The task: find the share of Ga replaced by Sc at which Ga3InO6 (R3) has a band gap of 3.149 eV, within 0.090 eV. We use LDA in CP2K 2026.2 for each run. The crystal structures were relaxed beforehand with a different method, PBEsol. Keep the available settings in mind. They are 0, 33.3, 66.7 and 100 %, and nothing in between.

We start at 0 %. The result is 2.036 eV.

The first run sat at one end of the settings, and the value was too low. There is nowhere to go but the other way. So the next run uses 66.7 %, which gives 3.186 eV. That falls within the tolerance. We are done after two runs.